So, for K4ZnBiAs (R3m), we're looking for the biaxial strain in the (10-10) plane where the strain normal to the plane comes out at −0.289 %, within 0.060 %. Each run is an r2SCAN calculation in the unnamed plane-wave code. The runs available to us cover -1, -0.5, +0.5 and +1 %, and nothing in between.

The first run, at +1 %, gives −0.551 %.

Here is the reasoning. The value is too low, and a crystal that is stretched in a plane usually gets thinner across it. Following that, we pick +0.5 % and get −0.280 %. And that does it. At +0.5 % the value is −0.280 %, close enough to −0.289 %, and it took two runs.